The question addressed here is which biaxial strain in the (0001) plane yields a bulk modulus of 218 GPa for GaN (wurtzite), within 1 GPa. It is answered by PBEsol calculations in Quantum ESPRESSO 7.5. The set of settings for which runs are possible is limited to -2.25, -1.5, -0.75 and 0 %.

Starting at 0 %, the calculation yields 190 GPa. Since the value at the extreme setting used first was too low, the search was continued on the only remaining side, with -1.5 %. A value of 209 GPa was obtained. The last two runs define a straight line that meets the target near -2.21 %. The closest setting that can be used is -2.25 %, which gives 218 GPa. The target value, 218 GPa, is thus reached within the tolerance, and the search was stopped.